Among 12 films with (11-20) faces, one with an ionisation energy of 5.87 eV is sought. The tolerance is 0.08 eV. Candidates are calculated one after another with HSE06 in VASP. Atomic positions and cells were relaxed beforehand with PBE. The table shows the band gap for each candidate. These values were obtained in earlier calculations.

| candidate | crystal structure | film | band gap (eV) |
|---|---|---|---|
| Li2Zn2AsP(11-20) | R3m | 6.2 Å | 1.36 |
| MgCdS2(11-20) | P3m1 | 4.1 Å | 3.93 |
| Cs2O(11-20) | R-3m | 10.7 Å | 1.36 |
| SnPbSeS(11-20) | R3m | 4.3 Å | 1.97 |
| Si3Sn(11-20) | R3m | 12.2 Å, H-capped | 1.50 |
| AlAs(11-20) | wurtzite | 10.1 Å | 2.23 |
| Li2Ga2Se3S(11-20) | – | 8 Å, S at the surface | 2.36 |
| TlSbTe2(11-20) | R-3m | 11.2 Å | 0.34 |
| HfAl2PbO6(11-20) | P-3m1 | 7.0 Å | 2.86 |
| Ga2In2AsP3(11-20) | R3m | 10.2 Å | 1.61 |
| AlGaInAs3(11-20) | P3m1 | 6.2 Å | 1.01 |
| MgCd2O3(11-20) | P3m1 | 7.0 Å | 2.31 |

Within films with (11-20) faces, the ionisation energy is mostly higher where the band gap is larger. This rule from earlier results directs the search.

The search starts with Li2Zn2AsP(11-20). The result is 4.64 eV. The value is below the target. The next candidate should have a larger band gap. Li2Ga2Se3S(11-20) has 2.36 eV, and it gives 6.41 eV. The last two results define a straight line. It reaches the target at a band gap of about 2.05 eV. SnPbSeS(11-20) is nearest among those left, at 1.97 eV, and it gives 5.13 eV. A linear estimate gives about 2.20 eV for the band gap. Among the remaining crystals, AlAs(11-20) at 2.23 eV is nearest. It gives 5.91 eV. The result matches the target of 5.87 eV within the tolerance. The search ends with this crystal.